We look for a crystal among 10 crystals that contain copper with a minimum optical phonon frequency of 67.13 cm⁻¹, to within 3.00 cm⁻¹. Each run covers one candidate, with PBEsol in GPAW.

The volume per atom of each candidate is known from earlier calculations:

| candidate | structure | volume per atom (Å³) |
|---|---|---|
| Ga2Cu2TeS3 | C2 | 20.42 |
| AlCu2Ru | P-3m1 | 12.82 |
| Al2CuIr | Heusler | 13.32 |
| CuAu3Sn4 | P-3m1 | 21.43 |
| TiAlCuIr | F-43m | 13.80 |
| Mg2ScCuS4 | I-42m | 21.48 |
| CuAuTe | Cmcm | 21.88 |
| Li2CuBr3 | P-3m1 | 19.49 |
| LiCuBi | half-Heusler | 20.48 |
| VCu3Te4 | P-43m | 24.40 |

The choice is guided by earlier results for crystals that contain copper: there, a larger volume per atom mostly means a lower minimum optical phonon frequency. CuAu3Sn4 comes first and gives 42.44 cm⁻¹. The result is below the target, so the next candidate has a smaller volume per atom. Ga2Cu2TeS3, at 20.42 Å³, gives 68.80 cm⁻¹. This crystal is therefore the one looked for. Search complete after two runs.